# Finding a crystal with a chosen maximum gap near the Fermi level among antimony-doped crystals

Which of 11 antimony-doped crystals has a maximum gap near the Fermi level of 0.42 eV, within 0.03 eV? To answer this, candidates are calculated one after another with PBE in CP2K.

Values of distance to the site's neighbours from earlier calculations are collected for all candidates in the following table.

```
candidate	crystal structure	defect	mean distance to neighbours (Å)
Al5GaAs3P3	Cm	Sb-doped, cell of 24 atoms	2.60
Ba2MgWO6	Fm-3m	Sb-doped, cell of 40 atoms	2.24
SiGe	zinc blende	Sb-doped, cell of 32 atoms	2.61
HgCdSe2	P-4m2	Sb-doped, +0.5% biaxial strain in the (001) plane, cell of 32 atoms	2.83
CdTe	Imm2	Sb-doped, +1% biaxial strain in the (110) plane, cell of 32 atoms	2.79
PbTe	rock salt	Sb-doped, cell of 32 atoms	3.22
BAs	zinc blende	Sb-doped, cell of 32 atoms	2.23
Ge2SnTe2Se	P3m1	Sb-doped, cell of 24 atoms	2.80
Si2Ge3	Cm	Sb-doped, cell of 30 atoms	2.65
Ge3TeSeS	Cm	Sb-doped, cell of 24 atoms	2.78
Pb6Te5Se	C2/m	Sb-doped, cell of 24 atoms	3.19
```

The next candidate was chosen using a trend from earlier results for antimony-doped crystals: a larger distance to the site's neighbours mostly goes with a smaller maximum gap near the Fermi level.

We start with Sb-doped BAs, which gives a maximum gap near the Fermi level of 1.20 eV.

Because this is too high, we move to a larger distance to the site's neighbours and calculate Sb-doped HgCdSe2, whose distance to the site's neighbours is 2.83 Å. This gives 0.44 eV.

This crystal is therefore the one the search was looking for.